## A target work function among films that contain aluminium

We look for a crystal among 14 films that contain aluminium whose work function is 4.72 eV, to within 0.06 eV. Each candidate is calculated in turn, using PBE in GPAW.

The table below gives the mean nearest-neighbour distance of each candidate, taken from earlier calculations.

```
candidate         crystal structure                     film  mean nearest-neighbour distance (Å)
Nb3Al4W3Si8(010)                  –  12 Å, Al at the surface                               2.6386
TiAlAs(010)                    Fdd2                   11.1 Å                               2.6267
V2AlC(10-10)               P6_3/mmc                    5.0 Å                               2.1653
AlBAs2(110)                    C2/m                    7.0 Å                               2.0703
AlBSbAs(11-20)                  R3m                    5.8 Å                               2.2125
Al4P2S3(11-20)                P-6m2                   15.1 Å                               2.3050
AlNi(001)                      Pmmn                   10.2 Å                               2.4468
ZnAl(11-20)                    R-3m                    7.2 Å                               2.7137
BaAl4(100)                   I4/mmm                   13.7 Å                               2.8585
TiAl(110)                    P4/mmm                   10.0 Å                               2.7946
AlFeCo2(110)                 P4/mmm                    4.0 Å                               2.4010
TiAl4Cu(010)                   Amm2                    7.9 Å                               2.6308
ZnAl2(0001)                       –   7 Å, Al at the surface                               2.6325
BaAl2Pb2(100)                     –   9 Å, Pb at the surface                               2.9146
```

Earlier results indicate a rule for films that contain aluminium. Those with a larger mean nearest-neighbour distance mostly show a smaller work function. The search relies on this rule.

The calculation for AlBSbAs(11-20) comes first. It yields 4.93 eV. The value is above the target. The next candidate needs a larger mean nearest-neighbour distance. AlFeCo2(110) has 2.4010 Å and gives 4.73 eV. This is the crystal that was looked for. No further candidates need to be checked.